# Workflow record: volume per atom of Nb2Cd3P4 (P-43m) controlled by share of P replaced by Sb

The aim was to find the share of P replaced by Sb at which the volume per atom of Nb2Cd3P4 (P-43m) reached 22.946 Å³, within 0.300 Å³. Calculations with PBEsol in GPAW 26.7.0 were used to answer this. Only the settings 0, 25, 50, 75 and 100 % were available for the runs.

Starting at 100 %, the calculated value was 28.210 Å³.

A value that was too high came from the first run, which had used the setting at the end of the range. The search therefore continued with 75 % on the only side left, and this run gave 25.955 Å³.

A linear estimate from the last two runs put the target at about 42 %, so the next run was made at the nearest available setting, 50 %. It gave 24.305 Å³.

The last two runs, joined by a straight line, pointed to about 29 %. At 25 %, the closest available setting, the result was 22.822 Å³.

The tolerance was met at this point, and the search ended.

Each run from the steps above appears in the table below, listed in the order of execution.

| share replaced (%) | volume per atom (Å³) |
|---|---|
| 100 | 28.210 |
| 75 | 25.955 |
| 50 | 24.305 |
| 25 | 22.822 |